For Nb5N6 (P6_3/mcm), the biaxial strain in the (10-10) plane required for a volume per atom of 10.939 Å³ within 0.020 Å³ is located by successive PBE runs in VASP. Calculations are available only at the following settings: -2.4, -1.6, -0.8 and 0 %.

The search starts at 0 %, giving 11.180 Å³. The result so far is too high. Given that stretching a crystal usually gives it more volume, -1.6 % is chosen next and yields 10.949 Å³. This lies within the tolerance, and the search ends.